Of 12 crystals that contain mercury, one was sought with a longitudinal speed of sound of 2.603 km/s, within 0.060 km/s. The longitudinal speed of sound was calculated candidate by candidate, using SevenNet-l3i5 in SevenNet 0.13.0.

Known from previous calculations, the volume per atom of the candidates was as follows.

| candidate | structure | volume per atom (Å³) |
|---|---|---|
| MgZn4HgO6 | Cm | 13.3 |
| Ta2Nb4HgSn | Pm | 18.9 |
| Cd2Hg2SeS3 | P3m1 | 27.6 |
| Zn2Hg2TeSe2S | R3m | 27.6 |
| HgGeO3 | R32 | 12.2 |
| ZnHgTeSe | R3m | 30.0 |
| Cd2HgSe2S | I-4m2 | 29.0 |
| MgZn2Cd2HgO6 | Cm | 14.8 |
| Zn2CdHg3Se6 | P3m1 | 28.3 |
| Hg4SeS3 | C2/m | 22.5 |
| Cu2HgSnSe4 | I-4 | 25.5 |
| SrHg | CsCl type | 32.5 |

The next candidate was chosen using earlier results for crystals that contain mercury, in which a larger volume per atom mostly came with a lower longitudinal speed of sound.

1. Run 1 was on Cu2HgSnSe4. The longitudinal speed of sound came to 3.467 km/s.
2. The last result was above the target. Next was SrHg, chosen for its larger volume per atom of 32.5 Å³, and it gave 2.582 km/s.

The value fell within the tolerance, so the search ended with this crystal.